# Which of the crystals of three elements has the wanted density

Which of 12 crystals of three elements has a density of 6.836 g/cm³, within 0.300 g/cm³? We calculate the density for one candidate at a time with N12 in VASP. As a guide, here is the known mean atomic mass of every candidate.

```
candidate  structure  mean atomic mass (u)
MgGeBi2        I-42d                 128.7
SrPdTe        I4_1md                 107.2
InCuSe2        P-4m2                  84.1
MgSiO3           R3c                  20.1
ZnSnP2         I-42d                  61.5
MgTiO3           R3c                  24.0
MgZnS2          R-3m                  38.5
TaMo3N4        P-3m1                  65.6
ZnGeAs2        I-42d                  72.0
BaMg2As2       P-3m1                  67.2
Ni3AuSn2      P6/mmm                 101.7
SrSnO3        I4/mcm                  50.9
```

Among crystals of three elements, those with a higher mean atomic mass mostly have a higher density, according to earlier results. The search follows this.

We start with ZnSnP2, which gives 4.622 g/cm³. The result falls short of the target, so a higher mean atomic mass is needed. InCuSe2 has 84.1 u and gives 5.738 g/cm³. A linear estimate from the last two points gives a mean atomic mass of about 106.3 u. Of those left, SrPdTe comes nearest, with 107.2 u. It gives 6.737 g/cm³. This is the crystal we looked for.